# The Debye temperature of crystals that contain tellurium and the selection of a candidate

This section seeks, among 12 crystals that contain tellurium, one whose Debye temperature is 334.1 K within 7.0 K. Each candidate is calculated in turn with Stillinger-Weber in LAMMPS. Already known for all candidates, the mean atomic mass is collected in the table below.

<table>
<tr><th>candidate</th><th>mean atomic mass (u)</th></tr>
<tr><td>Hg5Te4Se (Imm2)</td><td>159</td></tr>
<tr><td>Cd4HgTe3Se2 (R3m)</td><td>119</td></tr>
<tr><td>Zn5TeSeS3 (R3m)</td><td>63</td></tr>
<tr><td>HgZnTe2 (P3m1)</td><td>130</td></tr>
<tr><td>Cd4HgTe5 (P3m1)</td><td>129</td></tr>
<tr><td>ZnCd3TeS3 (R3m)</td><td>78</td></tr>
<tr><td>CdHg5Te2Se2S2 (C2)</td><td>133</td></tr>
<tr><td>ZnCd3Te3S (Amm2)</td><td>102</td></tr>
<tr><td>Zn6Te3Se2S (P3m1)</td><td>80</td></tr>
<tr><td>Zn2CdHg2Te5 (Imm2)</td><td>128</td></tr>
<tr><td>Cd8Te6SeS (Cm)</td><td>111</td></tr>
<tr><td>Zn3CdTeS3 (P3m1)</td><td>67</td></tr>
</table>

Within crystals that contain tellurium, earlier results show that the Debye temperature is mostly lower where the mean atomic mass is higher. This tendency guides the selection. The first candidate is Hg5Te4Se, with a Debye temperature of 142.2 K. Next comes ZnCd3TeS3, chosen for its lower mean atomic mass of 78 u because the last result was too low, and it yields 290.9 K. The result is too low, so the next candidate should have a lower mean atomic mass: Zn5TeSeS3, at 63 u, which gives 330.5 K. The tolerance is satisfied, which identifies this crystal as the one the search was looking for.